Biaxial strain in its plane as a means of setting the ionisation energy of MoBr2O2 (single layer)

For MoBr2O2 (single layer), the question is which biaxial strain in its plane brings the ionisation energy to 7.378 eV, within 0.004 eV. This is answered by calculations with rSCAN in GPAW. Relaxation of the crystal structures had been carried out earlier, with PBE. Runs are limited to -0.5, 0, +0.5 and +1 %, and no intermediate settings are available.

We begin at +1 %, which gives 7.403 eV. A value that is too high at the outermost setting leaves only one direction for the search. The next run therefore used 0 %, and the value obtained was 7.345 eV. Drawing a straight line through the two most recent points gives about +0.57 % for the target. The closest setting we can use is +0.5 %, and it yields 7.375 eV. This value, 7.375 eV at +0.5 %, meets the target of 7.378 eV, so three runs were sufficient.